The biaxial strain in the (001) plane that gives Al2CuAgSe4 (I-4) a chosen band gap

Runs with PBEsol in VASP search for the biaxial strain in the (001) plane that brings the band gap of Al2CuAgSe4 (I-4) to 0.954 eV, within 0.006 eV. The available settings are -2, -1, 0, +1 and +2 %, and nothing in between can be run.

At +2 %, the first result is 0.862 eV.

Run one took an extreme setting and fell short. Settings on one side are all that is left. Trying 0 % gives 0.920 eV.

Drawing a straight line through the last two results puts the target at about −1.2 %. The run at −1 %, the nearest setting, gives 0.954 eV.

Close enough to 0.954 eV. The search stops after three runs.